# How to pick, from crystals of space group Cm that contain sulfur, a crystal with a chosen formation energy

Using PBE+D3 in SIESTA, we calculate the formation energy of one candidate at a time, looking among 13 crystals of space group Cm that contain sulfur for one that gives -0.3185 eV/atom within 0.0200 eV/atom.

The following table collects the volume per atom of each candidate from earlier calculations.

```
candidate      volume per atom (Å³)
Sn4Se3S5                     24.664
Cd3HgTeS3                    27.593
In3Sb3Te4SeS4                27.930
Ga2In2Se3S                   27.257
BiSbTe2S                     31.206
Ga7InSe4S4                   24.459
In3Sb3Te2SeS6                26.230
Zn3HgTeS3                    23.311
In3Sb3SeS8                   24.089
Mg3HgTeS3                    25.718
Bi2Sb2Te4SeS                 31.816
In3Sb3Te5SeS3                28.659
Sb4SeS5                      25.397
```

A useful pattern from earlier results: among crystals of space group Cm that contain sulfur, a larger volume per atom mostly comes with a higher formation energy. We will use this as a guide.

The first candidate is Zn3HgTeS3, and its formation energy comes out as -0.5528 eV/atom. We are below the target, so we go to Mg3HgTeS3, whose volume per atom of 25.718 Å³ is larger. This gives -1.0838 eV/atom. For Mg3HgTeS3 the value went the wrong way, which the rule of thumb did not predict. This shows the volume per atom is only part of the story, and the search continues. To bring the value up toward the target, we try Bi2Sb2Te4SeS, with a larger volume per atom of 31.816 Å³. The result is -0.2505 eV/atom. If the volume per atom and the result were linked by a straight line, the target would sit at about 31.318 Å³. We choose BiSbTe2S, whose volume per atom of 31.206 Å³ is closest, and get -0.2490 eV/atom. This is a reminder that a rule of thumb can fail: BiSbTe2S took us further from the target. The volume per atom is not the only factor, so we keep searching. We are above the target, so we go to In3Sb3Te5SeS3, whose volume per atom of 28.659 Å³ is smaller. This gives -0.3356 eV/atom. This lies within the tolerance, so the search ends with this crystal.